We ask at which biaxial strain in its plane the mean nearest-neighbour distance of BN (single layer) reaches 1.437 Å, within 0.002 Å, and answer this with calculations using PBE in CP2K. Only the settings -1, 0, +1 and +2 % enter the calculations, so the answer must come from among them.

A first run at 0 % returns 1.451 Å. The value so far is too high. Since stretching a crystal usually moves its atoms apart, the search moves to −1 %, which gives 1.436 Å. The value now falls within the tolerance, which ends the search after two runs. An interpolation between the runs locates exactly 1.437 Å near −0.93 %.